Finding the pressure that gives Pt (fcc) a set volume per atom

Goal: a volume per atom of 14.8 Å³ ± 0.1 Å³ for Pt (fcc), by varying the pressure. Calculations: PBE, SIESTA. Only the settings 0, 5, 10 and 15 GPa are available for runs.

At 0 GPa: 15.6 Å³. Pressure lowers the volume per atom. With the value too high, the search moves to 5 GPa, which gives 15.2 Å³.

Drawing a straight line through the last two results gives roughly 10.0 GPa. The closest setting, 10 GPa, yields 15.0 Å³. A linear estimate puts the target at about 15.0 GPa, so 15 GPa is next and gives 14.7 Å³. This is within the tolerance of the target, so the search ends.